The question is at which biaxial strain in the (001) plane the density of WMoO6 (P2_1/m) reaches 5.388 g/cm³, within 0.006 g/cm³. Calculations with SevenNet-0 in SevenNet answer it. Calculations are available only at -1.5, -1, -0.5 and 0 %, so the answer must be chosen from these settings.

At −1.5 %, the starting point, the result is 5.458 g/cm³. Because stretching a crystal usually lowers its density, a value that is too high calls for a move to −1 %. That setting gives 5.429 g/cm³. A linear estimate places the target at about −0.29 %. At −0.5 %, the nearest available setting, the result is 5.399 g/cm³. As the previous step helped but did not suffice, the setting is moved on to 0 %. The result is 5.370 g/cm³. Neither −0.5 % nor 0 % reaches 5.388 g/cm³ within the tolerance, although their results enclose it and the two settings are neighbours. The better of them is −0.5 %, giving 5.399 g/cm³. A straight line between their results meets the target at about −0.31 %.